### A search for a set Debye temperature across crystals of space group Pmm2

Goal: pick, from 12 crystals of space group Pmm2, a crystal with a Debye temperature of 123 K within 20 K. The Debye temperature comes from r2SCAN runs in VASP, one candidate at a time.

The mean atomic mass is known beforehand for each candidate:

| candidate | mean atomic mass (u) |
|---|---|
| TiNbN2 | 42 |
| Al4SbAs3 | 57 |
| In4SbP2N | 82 |
| TiWN2 | 65 |
| YZrHf2 | 134 |
| In4Sb3P | 107 |
| AlGaIn2Sb2As2 | 90 |
| BaCaHf2O6 | 63 |
| TiMoN2 | 43 |
| Al4Sb3P | 63 |
| Ga4Sb3P | 84 |
| Hg4Te3S | 152 |

Within crystals of space group Pmm2, a higher mean atomic mass mostly means a lower Debye temperature, as earlier results show. This trend steers the selection.

Starting with Ga4Sb3P, we obtain 300 K. To bring the value down, we pick a crystal with a higher mean atomic mass, AlGaIn2Sb2As2 at 90 u. It gives 263 K. That is too high, so the next candidate has a higher mean atomic mass: In4Sb3P, at 107 u. It gives 221 K. The linear estimate from the last two results points to a mean atomic mass near 147 u. We take Hg4Te3S (152 u), the nearest of those left, and get 135 K. The result lies within the tolerance, so this is the crystal we look for, found after four runs.